This brief searches 10 crystals of space group Cmmm for one whose density is 16.6 g/cm³, to within 0.4 g/cm³. Each candidate is calculated in turn with PET-OMat-S, using UPET. Already available for all candidates is the mean atomic mass, shown in the table.

\begin{tabular}{lr}
\hline
candidate & mean atomic mass (u) \\
\hline
MnAu5 & 173.3 \\
SrEuAl8 & 45.5 \\
Al2In2SbAs2P & 73.3 \\
Sr3HfSn2S9 & 64.5 \\
Al3Sn & 49.9 \\
MgCd3Se4 & 84.7 \\
FeCoPt2 & 126.2 \\
Co2PtRh & 104.0 \\
TaNb3W4 & 149.4 \\
TiNbV2O8 & 30.9 \\
\hline
\end{tabular}

Within crystals of space group Cmmm, those with a higher mean atomic mass have mostly shown a higher density in earlier results, and this guides the search.

The first candidate is Co2PtRh, and its density comes out as 13.3 g/cm³. To bring the value up, the search moves to a higher mean atomic mass. With 126.2 u, FeCoPt2 is chosen, and it gives 15.2 g/cm³. Next comes TaNb3W4, whose mean atomic mass of 149.4 u is closest to the linear estimate of 142.6 u. Its result is 14.5 g/cm³. The result for TaNb3W4 moved away from the target, against the rule of thumb, so the mean atomic mass does not account for everything. The search goes on. To bring the value up, the search moves to a higher mean atomic mass. With 173.3 u, MnAu5 is chosen, and it gives 16.5 g/cm³. The result is close enough to 16.6 g/cm³, so this crystal is the one the search was looking for.